Among 11 crystals that contain barium, the aim is to find a crystal with a band gap of 3.1 eV, within 0.1 eV. The calculations use PBEsol in VASP 6.6.1 and treat one candidate at a time.

The table below collects the formation energy of the candidates, as found in earlier calculations.

| candidate | formation energy (eV/atom) |
|---|---|
| BaCaTiO4 (I4mm) | -3.0806 |
| BaSrZrTiO6 (Pmmm) | -3.2993 |
| BaSr2Ti3O9 (P4/mmm) | -3.2750 |
| Ba2SrCdSiGe4 (Cm) | -0.4493 |
| BaGaBO3F2 (P6_3/m) | -2.8719 |
| BaCaRu2O6 (P4/mmm) | -1.8282 |
| Ba2PI (R-3m) | -1.5384 |
| Ba2PbAs2O8 (P1) | -2.0406 |
| Ba3SnO4 (Amm2) | -2.3613 |
| BaSrZr2O6 (Cmmm) | -3.3831 |
| Ba2LaNbO6 (C2/m) | -3.1492 |

Since earlier results for crystals that contain barium show that those with a higher formation energy mostly have a smaller band gap, the formation energy of each candidate offered a guide to where its band gap would lie.

The first result is that of Ba3SnO4: 1.5 eV.

The result lies below the target. The next candidate therefore has a lower formation energy: BaSrZrTiO6, at -3.2993 eV/atom, which gives 2.3 eV.

This is below the target, and BaSrZr2O6 is chosen next for its lower formation energy of -3.3831 eV/atom. It yields 3.1 eV.

This crystal is the one that was looked for, and the search ends after three runs.